We look for the pressure at which the lattice parameter a of GaBAsN (P-6m2) equals 3.2645 Å, allowing a tolerance of 0.0006 Å. The answer comes from calculations with r2SCAN+D3(BJ) in VASP 6.6.1. Calculations are available only at the following settings: 0, 0.5, 1, 1.5 and 2 GPa.

The first run, at 0 GPa, gives 3.2731 Å.
The value so far is too high. Since pressure usually shortens the lattice parameters, the next setting to try is 0.5 GPa, which gives 3.2695 Å.
A straight line through the last two runs reaches the target at about 1.19 GPa. The nearest available setting is 1 GPa, which gives 3.2663 Å.
A linear estimate from the last two results puts the target near 1.28 GPa. We run the closest available setting, 1.5 GPa, and obtain 3.2632 Å.
The search ends without a match. Settings 1 GPa and 1.5 GPa sit next to each other and their results enclose 3.2645 Å, yet both fall outside the tolerance. The best available choice is 1.5 GPa, giving 3.2632 Å, and a straight line between the two results would reach the target near 1.29 GPa.